Searching films with (101) faces that contain oxygen for a target surface energy

The question here is which of 9 films with (101) faces that contain oxygen has a surface energy of 1.61 J/m², to within 0.04 J/m². We calculate the surface energy for one candidate at a time with PBEsol in Quantum ESPRESSO 7.5. Earlier calculations provide the mean nearest-neighbour distance for every candidate, shown here.

```
candidate	crystal structure	film	mean nearest-neighbour distance (Å)
CaWO4(101)	I4_1/a	9.5 Å	1.882
Bi2SeO2(101)	I4/mmm	11.1 Å	2.359
PtO(101)	P4_2/mmc	8.0 Å	1.999
ZrO2(101)	P4_2/nmc	11.8 Å	2.070
GeO2(101)	rutile	7.3 Å	1.786
SnO2(101)	rutile	5.3 Å	2.004
Bi2SO2(101)	I4/mmm	3.6 Å	2.264
HfWO4(101)	P4/mmm	8.6 Å	2.055
Zr4HfO10(101)	I4/m	8.5 Å	2.028
```

In earlier work on films with (101) faces that contain oxygen, the surface energy has generally been lower where the mean nearest-neighbour distance is larger, so we pick candidates with that in mind.

The search begins with Bi2SO2(101), giving 0.39 J/m².

Too low, then, so we look for a smaller mean nearest-neighbour distance and pick GeO2(101) (1.786 Å). The result is 1.61 J/m².

This is the crystal we were looking for, so the search ends here.